The task is to find, among 9 crystals that contain silicon, a crystal with a band gap of 1.469 eV, to within 0.300 eV, calculating one candidate at a time with G0W0@PBE in VASP 6.6.1. The geometries used here come from an earlier relaxation with r2SCAN.

Each candidate's mean atomic mass is already available, as listed here:

| candidate | structure | mean atomic mass (u) |
|---|---|---|
| SiSnC2 | P-4m2 | 42.7 |
| K2SiF6 | Fm-3m | 24.5 |
| Si4Ge5Sn | I-4 | 59.4 |
| Si2Sn | Imm2 | 58.3 |
| Ca3SiSe | P3m1 | 45.5 |
| SiGe | wurtzite | 50.4 |
| Si10GeSn | Pm | 39.3 |
| TiSi3O8 | P2/m | 21.7 |
| SiGeO4 | I-4 | 27.5 |

What guides the choice is a trend in earlier results for crystals that contain silicon: where the mean atomic mass is higher, the band gap is mostly smaller.

The first calculation is for TiSi3O8, and the result is 3.320 eV.

The value lies above the target. A crystal with a higher mean atomic mass should help, so SiGeO4 (27.5 u) is next, giving 7.990 eV.

The result for SiGeO4 moved away from the target, against the rule of thumb, so the mean atomic mass isn't the whole story. Still, the search goes on. We're above the target, so we pick SiGe, whose mean atomic mass of 50.4 u is higher. That gives 0.897 eV.

Following a straight line through the last two results lands at a mean atomic mass near 48.6 u. Ca3SiSe, at 45.5 u, is the nearest remaining match, and it gives 1.644 eV.

That settles it: this crystal is the one we were looking for.